**Searching films that contain copper for a given work function**

Target: a work function of 4.19 eV, within 0.03 eV. Candidates: 12 films that contain copper. Each is calculated in turn with PBEsol, using GPAW.

Table: mean nearest-neighbour distance for each candidate, from earlier calculations.

```
candidate       crystal structure                    film  mean nearest-neighbour distance (Å)
CuAuSn2(010)                 Imm2                  15.7 Å                                2.635
Al6Cu(100)                   C2/m                  11.2 Å                                2.655
Al4CuRh(100)                 I422                   6.0 Å                                2.463
NiCu2(001)                 I4/mmm                  15.8 Å                                2.469
NiCu5(100)                   C2/m                   8.2 Å                                2.478
Al2CoCu(110)               P4/mmm                   6.0 Å                                2.454
CoCuTe4(001)               P2_1/c                   6.3 Å                                2.520
YSc2Cu3(110)                    –  7 Å, Sc at the surface                                2.774
LuCoCuP2(100)               I-4m2                   5.6 Å                                2.337
Ni2Cu5(100)                  C2/m                   8.2 Å                                2.444
Al3NiCuPt(110)               P4mm                   6.3 Å                                2.515
Cu2GeSe4(101)               I-42m                   4.8 Å                                2.290
```

Guide: among films that contain copper, earlier results link a larger mean nearest-neighbour distance with a smaller work function in most cases.

The search starts with Al4CuRh(100), which gives 4.35 eV. The result is above the target. A larger mean nearest-neighbour distance is needed, so Al3NiCuPt(110) (2.515 Å) comes next and gives 4.74 eV. Al3NiCuPt(110) moved the result away from the target, against the rule of thumb. So mean nearest-neighbour distance is not all that counts. The search continues. Since the value is too high, the next candidate has a larger mean nearest-neighbour distance: Al6Cu(100), with 2.655 Å. Result: 4.21 eV. That is the crystal we were looking for, found after three runs.